### Formation energy of Zn4Cd4Te5Se3 (Pm) as a function of share of Zn replaced by Mg

At which share of Zn replaced by Mg does the formation energy of Zn4Cd4Te5Se3 (Pm) reach -0.708 eV/atom, within 0.010 eV/atom? Calculations with r2SCAN in GPAW 26.7.0 answer this. The runs are limited to 0, 25, 50, 75 and 100 %.

The first run, at 75 %, gives -0.830 eV/atom. Too low so far. To find the direction, we try 25 %. The result is -0.703 eV/atom. This result meets the target. The search stops after two runs. By interpolation, the value would be exactly -0.708 eV/atom at about 27.0 %.